The question here is at which strain along [100] under uniaxial stress the density of Ni3Cu3Sn2 (Pm) reaches 9.539 g/cm³, within 0.006 g/cm³. We answer it with PET-MAD-S 1.6 calculations in UPET 0.3.1. Keep in mind that runs are possible only at -2, -1, 0, +1 and +2 %, and at no other setting.

First we try 0 %. The result is 9.512 g/cm³.

The result is too low. It helps to recall that stretching a crystal usually lowers its density. Following that, we try -1 %, which gives 9.541 g/cm³. Close enough, so no further runs are needed.